### Search over strain along [110] under uniaxial stress for a wanted band gap of CsPbCl3 (cubic perovskite)

For CsPbCl3 (cubic perovskite), the strain along [110] under uniaxial stress was sought at which the band gap equals 2.342 eV, within 0.004 eV. The answer was obtained from r2SCAN calculations in GPAW 26.7.0. Calculations are restricted to the settings 0, +1, +2 and +3 %, and no others can be run.

A first run was made at 0 % and gave 2.405 eV. Since the first run already used an extreme setting and its value came out too high, the search could only continue in one direction. The next run was made at +2 %, which gave 2.344 eV. The target of 2.342 eV is met within the tolerance, so no further runs were needed.